### Screening crystals that contain magnesium for a target band gap

Task: among 12 crystals that contain magnesium, find one with a band gap of 2.95 eV, within 0.20 eV. Method: r2SCANh. Program: VASP. One candidate per run. The crystal structures were relaxed beforehand with PBE, a different method.

The mean atomic mass is already known for each candidate:

| candidate | structure | mean atomic mass (u) |
|---|---|---|
| MgZnF4 | P-42_1m | 27.6 |
| Ba2MgF6 | P-3m1 | 45.9 |
| MgMnSe2 | P-4m2 | 59.3 |
| MgCdTe2 | P-4m2 | 98.0 |
| MgZn2O3 | P3m1 | 33.8 |
| Ba2MgBr6 | P-3m1 | 86.5 |
| MgSnO3 | R32 | 38.2 |
| MgZrAl2O6 | R32 | 26.5 |
| CaMgAsBr | Pmm2 | 54.8 |
| MgZnSn2O6 | R3 | 42.3 |
| MgTiO3 | R-3 | 24.0 |
| MgSn2Se2S | P-3m1 | 75.3 |

The choice uses a trend seen before in crystals that contain magnesium. Crystals of this kind with a higher mean atomic mass mostly have a smaller band gap.

Start with CaMgAsBr. The run gives 1.89 eV.

Below the target. Next candidate: MgZnSn2O6, with a lower mean atomic mass of 42.3 u. Result: 3.05 eV.

This crystal meets the target. The search is complete.